**Finding the strain along [001] under uniaxial stress that gives InAgGeSe4 (I-4) the wanted volume per atom**

For InAgGeSe4 (I-4), the volume per atom should come to 26.062 Å³, within 0.007 Å³, and the task is to find the strain along [001] under uniaxial stress that does this. Calculations are made with r2SCAN+D3(BJ) in the unnamed code. Runs are possible only at the following settings: 0, +0.5, +1 and +1.5 %.

First run: at +1 %, the value is 26.049 Å³.

The value so far is too low. Since stretching a crystal usually gives it more volume, the next run moves to +1.5 %, which gives 26.085 Å³.

The search ends without a match. The target of 26.062 Å³ lies between the results of +1 % and +1.5 %, which are neighbours among the available settings, yet both fall outside the tolerance. +1 % comes closest, at 26.049 Å³. Interpolating linearly between the two gives about +1.18 % for the target.